This workflow looks for the biaxial strain in the (10-10) plane that brings the density of Al2GaInO6 (R3) to 5.580 g/cm³, with a tolerance of 0.020 g/cm³. The calculations use MACE-MPA-0 in MACE 0.3.16. Runs are available only at the following settings: -3.6, -2.4, -1.2 and 0 %.

At -3.6 %, the first calculation gives 5.774 g/cm³.

A result that is too high can be corrected with a known relation, namely that stretching a crystal usually lowers its density. Following it, the search continues at -2.4 %, which gives 5.692 g/cm³.

A straight line through the last two runs reaches the target at about -0.8 %. The nearest available setting is -1.2 %, which gives 5.610 g/cm³.

The last step helped without going far enough, so the search goes on to 0 %. There the result is 5.527 g/cm³.

At this point the search stops with no match. The results for -1.2 % and 0 % enclose the target of 5.580 g/cm³, but both lie outside the tolerance, and no setting exists between them. The closest result belongs to -1.2 %, which gives 5.610 g/cm³. A straight line through the two results meets the target at about -0.8 %.